The aim of this numerical experiment is to find the pressure at which the volume per atom of VSnS4 (Cmmm) reaches 21.02 Å³, within 0.03 Å³, using PET-OMat-S calculations in UPET. Runs are available at 0, 0.5, 1, 1.5 and 2 GPa and at no other setting.

Starting at 0.5 GPa, we obtain 20.89 Å³.

As the current result is too low and pressure lowers the volume per atom, the search continues on the side this indicates, with 0 GPa. That run gives 21.02 Å³.

The result therefore agrees with the target of 21.02 Å³ within the tolerance, and no further runs are needed.